Which of the 10 crystals that contain iridium reaches a mean nearest-neighbour distance of 2.4421 Å, within 0.0100 Å? To answer this, LDA calculations in VASP 6.6.1 are run for one candidate at a time.

Known in advance, the mean atomic mass of the candidates is shown below.

| candidate | structure | mean atomic mass (u) |
|---|---|---|
| CeIr3 | R-3m | 179 |
| IrB2 | P6_3/mmc | 71 |
| Ir4Si3Ge | R3 | 116 |
| ZrHgIr4 | F-43m | 177 |
| TiZnIr2 | Heusler | 124 |
| Ti2Co3Ir3 | R-3m | 106 |
| ZrIr3 | Cu3Au type | 167 |
| Ga2IrRu | P4/mmm | 108 |
| CoIr | R-3m | 126 |
| CoNiCuIr | P3m1 | 93 |

Guiding the choice is a trend seen in earlier results for crystals that contain iridium, where a higher mean atomic mass mostly goes with a larger mean nearest-neighbour distance.

A first calculation, for ZrHgIr4, yields a mean nearest-neighbour distance of 2.7343 Å.

Too high. Next comes CoIr, whose mean atomic mass is lower, at 126 u, and its result is 2.5473 Å.

A straight line through the last two results puts the target at a mean atomic mass of about 97 u. Of those left, CoNiCuIr comes nearest (93 u), and it gives 2.4431 Å.

Here the search stops, since this crystal meets the target within the tolerance.